We look for a crystal with a density of states near the Fermi level of 0.314 states/eV per atom, give or take 0.010 states/eV per atom, among 11 crystals of space group P3m1. The density of states near the Fermi level is computed for one candidate after another, with rev-vdW-DF2 in VASP.

From earlier calculations, the mean nearest-neighbour distance is already known for every candidate:

```
candidate   mean nearest-neighbour distance (Å)
VWTe2Se2                                  2.587
HfTeO                                     2.386
ZrVMoS6                                   2.452
ScGe2BiO5                                 2.083
TaWTe2Se2                                 2.644
V2WSe4S2                                  2.463
TaNbTe3S                                  2.697
GeSnPb2C2                                 2.330
AlCuAg2                                   2.646
NbMoTe2Se2                                2.642
NbWTe2Se2                                 2.644
```

For crystals of space group P3m1, earlier calculations suggest that the mean nearest-neighbour distance and the density of states near the Fermi level tend to rise together: a larger mean nearest-neighbour distance mostly means a higher density of states near the Fermi level. That guides which candidate to try.

1. Our first calculation is for ScGe2BiO5 and gives 0.243 states/eV per atom.
2. Too low a value calls for a larger mean nearest-neighbour distance. The candidate GeSnPb2C2, with 2.330 Å, is calculated next and gives 0.225 states/eV per atom.
3. With GeSnPb2C2, the result went the wrong way despite the rule of thumb. The mean nearest-neighbour distance is not the whole story, but we continue. Since the value falls short of the target, HfTeO follows, with a larger mean nearest-neighbour distance (2.386 Å) and a result of 0.313 states/eV per atom.

That fits the target of 0.314 states/eV per atom, so this crystal is the answer.